Which pressure gives Li2P3 (C2/m) the wanted band gap

The aim was to find the pressure at which the band gap of Li2P3 (C2/m) reached 0.691 eV, within 0.005 eV. Calculations with PBEsol+D3(BJ) in GPAW 26.7.0 were used. All structures were taken from prior relaxations with PBE+D3(BJ). Runs were possible only at 0, 1.5, 3, 4.5 and 6 GPa.

Run 1 was made at 0 GPa and gave 0.733 eV.

The search opened at an extreme setting. The value there exceeded the target, so the next run moved inward to 3 GPa, which yielded 0.682 eV.

Since the results at 0 GPa and 3 GPa bracketed the target, 1.5 GPa was tried next and gave 0.705 eV.

Between 1.5 GPa and 3 GPa, adjacent among the available settings, the result passed through 0.691 eV. Neither run was within the tolerance, however. The best was 3 GPa (0.682 eV). Linear interpolation placed the target at roughly 2.4 GPa.